Reaching a chosen mean nearest-neighbour distance in Cu2NF (P-4m2) by adjusting pressure

Our aim is to tune the pressure until the mean nearest-neighbour distance of Cu2NF (P-4m2) equals 1.9124 Å within 0.0020 Å, with every step computed using PBEsol in VASP. For this question we are restricted to runs at 0, 5, 10 and 15 GPa.

The first run, at 0 GPa, gives 1.9304 Å. The result up to this point is too high. It is known that pressure usually brings the atoms closer together, so the setting has to be shifted accordingly, and with 10 GPa the calculation gives 1.8975 Å. If the last two results are joined by a straight line, the target falls at about 5.5 GPa. The closest setting on offer is 5 GPa, which gives 1.9122 Å. This meets the target: at 5 GPa the result is 1.9122 Å, reached after three runs in all.